InNi2 (P6_3/mmc): setting the volume per atom through the choice of pressure

Which pressure brings the volume per atom of InNi2 (P6_3/mmc) to 12.84 Å³, within 0.06 Å³? Calculations with MACE-MPA-0 in MACE 0.3.16 can answer this. No settings other than 0, 4, 8, 12 and 16 GPa can be used for the runs.

At 0 GPa, the calculation gives 14.12 Å³.
At this point the result is too high. It is known that pressure lowers the volume per atom, so the search moves to 4 GPa. This gives 13.73 Å³.
Drawing a straight line through the two most recent points puts the target near 13.1 GPa, so the next run is at 12 GPa, the closest setting available, and it yields 13.09 Å³.
A straight line through the last two runs reaches the target at about 15.1 GPa. The nearest available setting is 16 GPa, which gave 12.83 Å³.
This lies within the tolerance, so the search ends here.